At what biaxial strain in the (001) plane does the maximum zone-centre phonon frequency without LO shift of PtO2 (Pnnm) come to 688.29 cm⁻¹, within 4.00 cm⁻¹? This is answered by calculations with PBE, carried out in VASP. The data set contains runs for -2.4, -1.2, 0, +1.2 and +2.4 %, and for no other settings.

The first run, at 0 %, gives 668.94 cm⁻¹.

This is too low. With one run it is not yet clear which way to go, so a second run is made at -1.2 %. It gives 687.28 cm⁻¹.

That lies close enough to the target of 688.29 cm⁻¹, so no further runs are needed.